Sought: one of 10 crystals that contain fluorine with a minimum direct gap of 7.21 eV, within 0.10 eV. Candidates are calculated one at a time with vdW-DF-cx in SIESTA 5.4.2. For each candidate, the formation energy from earlier calculations is:

\begin{tabular}{lrr}
\hline
candidate & structure & formation energy (eV/atom) \\
\hline
BaMgAsF & P4/nmm & -2.2550 \\
Li4AgF5 & I4/mmm & -2.6686 \\
LiAlF4 & P-43m & -3.2950 \\
NbO2F & Amm2 & -2.8784 \\
CsPbF3 & I4/mcm & -2.6866 \\
BaCdAsF & P4/nmm & -2.0388 \\
CsPbF3 & cubic perovskite & -2.7055 \\
CsPbF3 & R3c & -2.7191 \\
Ba2CuO2F & R-3m & -2.5446 \\
CaSnF6 & Fm-3m & -3.0459 \\
\hline
\end{tabular}

Among crystals that contain fluorine, those with a higher formation energy have mostly had a smaller minimum direct gap in earlier results, and the search uses this.

For BaMgAsF, the first candidate, the minimum direct gap is 1.73 eV.

The value lies below the target, so LiAlF4 is chosen for its lower formation energy, -3.2950 eV/atom. It yields 7.23 eV.

The result is within the tolerance. This crystal is the one sought, found after two runs.